Which of 11 crystals that contain gallium has a Young's modulus of 86.05 GPa, to within 3.00 GPa? To answer this, candidates are calculated one after another with MACE-MPA-0, using MACE.

Earlier calculations give the following values of the volume per atom for the candidates.

| candidate | structure | volume per atom (Å³) |
|---|---|---|
| NbGaP | P-62m | 15.661 |
| AlGaIn3As2P3 | Pm | 25.372 |
| Ga3SbAsP | Cm | 24.429 |
| Al2GaAsP2 | Cm | 21.584 |
| Al2Ga2Sb2PN | P2 | 21.552 |
| Zn2AlGa3O8 | R-3m | 10.555 |
| TaGaC2 | R3m | 13.436 |
| Ga5InP6 | Cm | 21.836 |
| Sr2GaAgO4 | P4/mmm | 15.942 |
| GaInB2N4 | Pm | 10.927 |
| AlGa2BP3N | Pm | 15.873 |

For crystals that contain gallium, a larger volume per atom has mostly been accompanied by a lower Young's modulus in earlier results. This relation is used to direct the search.

The first candidate is GaInB2N4, whose Young's modulus comes out as 140.48 GPa. The last result is too high, so a crystal with a larger volume per atom was taken next: Sr2GaAgO4, with a volume per atom of 15.942 Å³. It gave 88.54 GPa. The result matches the target of 86.05 GPa, so this is the crystal that was looked for.